Using the unnamed code with r2SCAN, we search for the biaxial strain in the (001) plane at which ZrNbMo2N4 (P2/m) has a mean nearest-neighbour distance of 2.185 Å, to within 0.001 Å. Runs can be done at -1.5, -0.75, 0, +0.75 and +1.5 %, but not at any setting in between or beyond.

A first calculation at +1.5 % yields 2.212 Å. The current result is too high. Given that stretching a crystal usually moves its atoms apart, the setting +0.75 % is the sensible next step, and it yields 2.205 Å. A linear estimate from the last two runs points to about -1.39 %. We use -1.5 %, the nearest setting we can run, and obtain 2.185 Å. With 2.185 Å at -1.5 %, the target of 2.185 Å is met after three runs.